The aim here is to find the pressure at which InSiPb (P6_3/mmc) has a density of 8.017 g/cm³, give or take 0.010 g/cm³. Each run uses r2SCAN in the unnamed plane-wave code. The available settings are limited to 0, 0.5, 1 and 1.5 GPa.

At 1.5 GPa, the first result is 8.085 g/cm³. So far the result is too high, and pressure raises the density. That points to 0.5 GPa, and the run there gives 7.941 g/cm³. By a linear estimate from the last two points, the target sits at about 1.03 GPa. The run at 1 GPa, the closest available, gives 8.014 g/cm³. This is close enough to 8.017 g/cm³, and the search ends.